The aim was a birefringence of -0.0750 for GeC (P6_3mc), to within 0.0060, by adjusting the strain along [0001] under uniaxial stress. The calculations used r2SCAN in the unnamed plane-wave code. No settings other than -4.5, -3, -1.5 and 0 % can be used for the runs.

At 0 %, the calculation gives 0.0398. With the first run at the end of the available range giving a value that is too high, all remaining settings lie on one side of it. Of these, -3 % is tried next and gives -0.0385. Linearly, the target would be reached at about -4.4 %. The nearest setting available is -4.5 %, and it yields -0.0730. The result is within the tolerance, which ends the search after three runs.

For reference, the table below lists all runs described above, in the order in which they were made.

| strain (%) | birefringence, extraordinary less ordinary index |
|---|---|
| 0 | 0.0398 |
| -3 | -0.0385 |
| -4.5 | -0.0730 |